We want to know at which share of Ti replaced by Ge the lattice parameter c of TiO2 (P6_222) reaches 6.32 Å, within 0.02 Å. We answer this with revTPSS calculations in VASP. Runs are available at 0, 33.3, 66.7 and 100 % and at no other settings.

Starting at 100 %, we get a result of 5.92 Å.
With the starting setting at the edge of what is available and its result below the target, the search can only proceed in one direction. It moves to 33.3 %, where the calculation returns 6.21 Å.
At 0 %, the available setting closest to the linear estimate of 8 % from the last two runs, the result is 6.32 Å.
The result is close enough to the target of 6.32 Å, and no further runs are needed.